## Data on crystals of space group P-4m2: selection by band gap

Among 8 crystals of space group P-4m2, a crystal with a band gap of 3.9 eV, within 0.1 eV, is sought. Calculations with G0W0@PBE in ABINIT 10.8.3 are carried out for one candidate after another. All calculations were performed on structures previously relaxed with PBE.

The following table gives the known mean atomic mass of each candidate.

```
candidate	mean atomic mass (u)
Al2SbAs	62.7
Zn2TeSe	84.3
AlBN2	16.5
YTaO4	55.6
ZrSnO4	45.7
ZrTiO4	33.8
Zn2SeS	60.4
Si3Ge	39.2
```

In the earlier results for crystals of space group P-4m2, the band gap was mostly smaller for crystals whose mean atomic mass is higher. This trend guided the order in which candidates were examined. The search begins with Zn2SeS, which gives 2.3 eV. A crystal with a lower mean atomic mass is required, as the last value is too low. ZrTiO4, whose mean atomic mass is 33.8 u, yields 3.8 eV. The target 3.9 eV is thereby met, so this crystal was taken as the one looked for.